Using r2SCAN+D3(BJ) in the unnamed code, we go through 12 gallium-doped crystals one by one, looking for a maximum gap near the Fermi level of 4.5 eV within 0.2 eV.

We already have the distance to the site's neighbours for all candidates from earlier calculations. Here they are:

```
candidate   crystal structure                      defect  mean distance to neighbours (Å)
HfS2                CdI2 type  Ga-doped, cell of 27 atoms                             2.49
Ca2SiO4                I4/mmm  Ga-doped, cell of 35 atoms                             1.92
ZnSnAs2                 I-42d  Ga-doped, cell of 32 atoms                             2.47
Cd2SnO4                  Pbam  Ga-doped, cell of 28 atoms                             2.17
ZnWO4                    P2/c  Ga-doped, cell of 24 atoms                             2.01
In2CdO4                spinel  Ga-doped, cell of 56 atoms                             2.03
NaAlO2                   R-3m  Ga-doped, cell of 64 atoms                             1.99
Zn3CdS4                  P3m1  Ga-doped, cell of 32 atoms                             2.43
SnF4                   I4/mmm  Ga-doped, cell of 25 atoms                             1.90
MgSnO2                     Pm  Ga-doped, cell of 24 atoms                             1.93
ZnCu2SiSe4             Pmn2_1  Ga-doped, cell of 32 atoms                             2.39
In2Si2O7                 C2/m  Ga-doped, cell of 44 atoms                             2.01
```

In earlier results for gallium-doped crystals, the ones whose distance to the site's neighbours is larger mostly have a maximum gap near the Fermi level that is smaller, so the distance to the site's neighbours is a useful guide here. First up is Ga-doped HfS2, with a maximum gap near the Fermi level of 1.0 eV. That is too low, so a crystal with a smaller distance to the site's neighbours is next: Ga-doped In2CdO4, whose distance to the site's neighbours is 2.03 Å. It gives 1.6 eV. Too low a value calls for a smaller distance to the site's neighbours. The candidate Ga-doped SnF4, with 1.90 Å, is calculated next and gives 4.4 eV. With that, the crystal we were after is found, after three runs.